Search for a specified substitution energy among mercury-doped crystals

This memo describes a search among 13 mercury-doped crystals for one with a substitution energy of 7.193 eV, within 0.200 eV. Candidates are calculated one by one with PBEsol in VASP.

Earlier calculations provide the distance to the site's neighbours for each candidate. These values are given in the following table.

| candidate | crystal structure | defect | mean distance to neighbours (Å) |
|---|---|---|---|
| AlIn4Sb4As | R3m | Hg-doped, cell of 30 atoms | 2.760 |
| MgZnCd4S6 | P3m1 | Hg-doped, cell of 48 atoms | 2.530 |
| InAlN2 | I-42d | Hg-doped, cell of 40 atoms | 2.226 |
| Al2GaN3 | P3m1 | Hg-doped, cell of 48 atoms | 2.186 |
| AlAgTe2 | P3m1 | Hg-doped, cell of 36 atoms | 2.851 |
| NaLaO2 | R-3m | Hg-doped, cell of 28 atoms | 2.755 |
| AlGaO3 | R-3 | Hg-doped, cell of 40 atoms | 2.235 |
| GaAlN2 | Pmc2_1 | Hg-doped, cell of 32 atoms | 2.216 |
| Li7NbO6 | R3 | Hg-doped, cell of 28 atoms | 2.402 |
| Al2GaInN4 | P-42m | Hg-doped, cell of 32 atoms | 2.246 |
| MgTe | wurtzite | Hg-doped, cell of 36 atoms | 2.827 |
| InSb | zinc blende | Hg-doped, cell of 32 atoms | 2.780 |
| AlGa3SbAs3 | Amm2 | Hg-doped, cell of 32 atoms | 2.621 |

Earlier results for mercury-doped crystals show that those with a larger distance to the site's neighbours mostly have a lower substitution energy. This guides the choice of the next candidate.

1. A first calculation, for Hg-doped AlGaO3, gives 6.434 eV.
2. With the result too low, a candidate with a smaller distance to the site's neighbours is selected, namely Hg-doped GaAlN2 at 2.216 Å. It yields 5.171 eV.
3. Against the expected tendency, Hg-doped GaAlN2 gives a result further from the target. The distance to the site's neighbours evidently does not determine the outcome on its own, and the search proceeds. To raise the result, the next crystal has a smaller distance to the site's neighbours: Hg-doped Al2GaN3, at 2.186 Å. Its calculation gives 7.093 eV.

The search is therefore complete, with this crystal as the result after three runs.